Which of 10 films with (11-20) faces has a surface energy of 2.01 J/m², within 0.04 J/m²? The surface energy is calculated with EAM in LAMMPS, one candidate at a time.

Each candidate's mean nearest-neighbour distance is known from earlier calculations and appears in the following table.

| candidate | crystal structure | film | mean nearest-neighbour distance (Å) |
|---|---|---|---|
| AlNiCu(11-20) | P3m1 | 5.4 Å | 2.50 |
| AlCuAg2(11-20) | P3m1 | 7.1 Å | 2.66 |
| FePd(11-20) | R-3m | 5.4 Å | 2.56 |
| Al2NiAg(11-20) | R3m | 4.3 Å | 2.62 |
| NiCu(11-20) | R-3m | 5.0 Å | 2.49 |
| Al3Ag(11-20) | P-6m2 | 10.1 Å | 2.77 |
| TiAl4(11-20) | R-3m | 5.9 Å | 2.69 |
| CuAg(11-20) | R-3m | 4.1 Å | 2.62 |
| Ni(11-20) | hcp | 5.0 Å | 2.46 |
| CoAg(11-20) | R-3m | 5.3 Å | 2.54 |

Within films with (11-20) faces, mean nearest-neighbour distance and surface energy mostly move in opposite directions in earlier results, with a larger mean nearest-neighbour distance giving a lower surface energy. This guides which candidate comes next. Calculated first, AlCuAg2(11-20) gives a surface energy of 1.21 J/m². That is too low, so a crystal with a smaller mean nearest-neighbour distance comes next: AlNiCu(11-20), with 2.50 Å. It gives 1.54 J/m². Since the value is too low, Ni(11-20) follows, with its smaller mean nearest-neighbour distance of 2.46 Å. The result is 2.03 J/m². Its result matches the target of 2.01 J/m² within the tolerance, and the search stops after three runs.